The aim of this search is to find the strain along [0001] under uniaxial stress at which the transverse strain of AuSn (NiAs type) reaches -0.29 %, within 0.03 %. Each setting is checked by a calculation with MS2 in GPAW 26.7.0. Calculations are limited to a fixed set of settings, namely -1, -0.5, +0.5 and +1 %.

A first calculation at -1 % yields 0.29 %.

The latest result is too high. The next setting is taken from the side indicated by the fact that a crystal that is stretched in one direction usually shrinks across it, so the search proceeds to +0.5 %, where the value is -0.15 %.

A straight line through the last two runs reaches the target at about +0.98 %. The nearest available setting is +1 %, which gives -0.30 %.

The value is close enough to the target, and the workflow ends the search at this point.

The table below lists every run described above, in the order in which it was made.

| strain (%) | transverse strain (%) |
|---|---|
| -1 | 0.29 |
| 0.5 | -0.15 |
| 1 | -0.30 |